Locating a prescribed elastic constant C33 among crystals of space group P-6m2

A search was undertaken among 11 crystals of space group P-6m2 for an elastic constant C33 of 242 GPa, within 20 GPa. Candidates are treated individually, with SevenNet-l3i5+D3(BJ) in SevenNet.

Earlier calculations provide the formation energy for every candidate, as set out in the following table.

| candidate | formation energy (eV/atom) |
|---|---|
| ScBe2N2Cl | −1.26 |
| AlB5As6 | 0.61 |
| YAlN2 | −1.14 |
| WMoSe2S2 | −0.79 |
| Be2InN2Cl | −0.50 |
| WSnS4 | −0.53 |
| AlGaIn2O6 | −2.07 |
| GaInSe2 | −0.50 |
| GaInTe2 | −0.29 |
| GaInS2 | −0.64 |
| KCdHCO3 | −1.22 |

Within crystals of space group P-6m2, earlier results suggest that the elastic constant C33 is mostly lower where the formation energy is higher. The candidates are chosen with this in mind. The search started from WSnS4, for which the calculated elastic constant C33 is 63 GPa. As the value is too low, the search moved to a lower formation energy, taking ScBe2N2Cl (−1.26 eV/atom). The outcome was 470 GPa. A linear estimate from the last two results suggests a formation energy of roughly −0.85 eV/atom. The closest remaining candidate is WMoSe2S2, with −0.79 eV/atom, whose calculation yielded 57 GPa. Joining the last two results by a straight line gives a formation energy of about −1.00 eV/atom for the target. Among those left, YAlN2 (−1.14 eV/atom) is nearest, and its result was 247 GPa. The result matches the target of 242 GPa, so this is the crystal that was looked for.